We look for a crystal with a formation energy of -0.8097 eV/atom, allowing 0.1000 eV/atom, among 12 crystals of three elements. One candidate at a time is calculated with r2SCAN in the unnamed code.

The table below lists the mean nearest-neighbour distance of each candidate, taken from earlier calculations.

| candidate | structure | mean nearest-neighbour distance (Å) |
|---|---|---|
| AuSnAs | C2 | 2.554 |
| MgNb2S4 | Pnnm | 2.488 |
| AlIn3O6 | R3 | 1.994 |
| HfVF6 | Fm-3m | 2.008 |
| TiNiSi | Pnma | 2.384 |
| Mo2SiC | R-3m | 2.257 |
| Nb2V3Mo | R-3m | 2.681 |
| TaAg3Pt | Cm | 2.732 |
| ZrSnS4 | Imma | 2.563 |
| Zr2WN3 | P-3m1 | 2.231 |
| Co2NiSi6 | P-3m1 | 2.284 |
| Sr6SnO8 | Fm-3m | 2.347 |

Within crystals of three elements, the formation energy has mostly been higher where the mean nearest-neighbour distance is larger, according to earlier results. This rule, limited to crystals of three elements, steers the choice of candidates.

For AuSnAs, the first candidate, the calculated formation energy is -0.1041 eV/atom.

Since the result lies above the target, we turn to a crystal with a smaller mean nearest-neighbour distance. This is TiNiSi, at 2.384 Å, and it gives -0.8723 eV/atom.

This is close enough to -0.8097 eV/atom, so this crystal is the answer to the search.